Among 16 crystals that contain germanium, one with a formation energy of -2.7753 eV/atom (tolerance 0.1000 eV/atom) is sought. Each candidate is calculated separately, PBEsol in VASP 6.6.1.

Each candidate's volume per atom is already known from earlier calculations, as listed below.

| candidate | volume per atom (Å³) |
|---|---|
| LuVGe4 (F222) | 16.65 |
| EuPtGe3 (I4mm) | 19.60 |
| In2Au3Pd2Ge3 (P2/m) | 18.54 |
| SiGe2Sb4 (P2_1/m) | 31.90 |
| Li4Cd2SiGeO8 (Pm) | 11.34 |
| Ti2WSi2Ge4 (C2) | 14.66 |
| Co6Pd2SiGe3 (P3m1) | 11.97 |
| Si3GeO8 (C2/m) | 8.24 |
| Ge4Se3S (P4/mmm) | 20.92 |
| Ti2Mo2SiGe (P4mm) | 15.42 |
| NaPtGe3 (I4mm) | 19.65 |
| SiGe2Sn3N8 (C2) | 12.69 |
| Si9Ge (I-4) | 20.30 |
| Si7Ge2C (R3m) | 18.53 |
| Li4Hf2SiGeO10 (P-4m2) | 10.99 |
| MgGeSb2 (Pna2_1) | 31.23 |

For crystals that contain germanium, earlier results link volume per atom and formation energy: where the volume per atom is larger, the formation energy is mostly higher as well. This sets the order of the search.

SiGe2Sb4 is calculated first and gives 0.3082 eV/atom.

Too high, so a crystal with a smaller volume per atom is next: Li4Hf2SiGeO10 (volume per atom 10.99 Å³). It gives -2.7281 eV/atom.

This crystal meets the target within the tolerance. The search stops here.